# The formation energy of crystals that contain scandium: a search for a given value

Among 9 crystals that contain scandium, a crystal with a formation energy of -2.5855 eV/atom, within 0.1000 eV/atom, was sought. Candidates were calculated one after another with PW91 in VASP.

Each candidate's mean atomic mass was available in advance and is shown in the table below.

| candidate | mean atomic mass (u) |
|---|---|
| Cs2Sc2SO3 (R-3m) | 54 |
| Ba2ScNbO6 (P4/mmm) | 51 |
| ScTaO4 (P-4m2) | 48 |
| ScAgC2 (P4/nmm) | 44 |
| ScAlO3 (P4/mbm) | 24 |
| ScAlO3 (C2/c) | 24 |
| ScGaF6 (R-3) | 29 |
| ScInO3 (P6_3/mmc) | 42 |
| ScVSbP (P6_3mc) | 62 |

The choice was guided by earlier results for crystals that contain scandium, in which a higher mean atomic mass mostly went with a higher formation energy.

The first candidate was ScAlO3 (C2/c), whose formation energy came out as -3.2810 eV/atom. This was too low, so a crystal with a higher mean atomic mass was tried next: ScGaF6, with a mean atomic mass of 29 u. It gave -3.3207 eV/atom. Contrary to the rule of thumb, ScGaF6 moved the result away from the target. The mean atomic mass evidently did not decide the outcome on its own, and the search went on. To bring the value up, the search moved to a higher mean atomic mass: ScInO3, with 42 u, gave -2.5834 eV/atom. This crystal therefore matched the target of -2.5855 eV/atom, and the search was complete after three runs.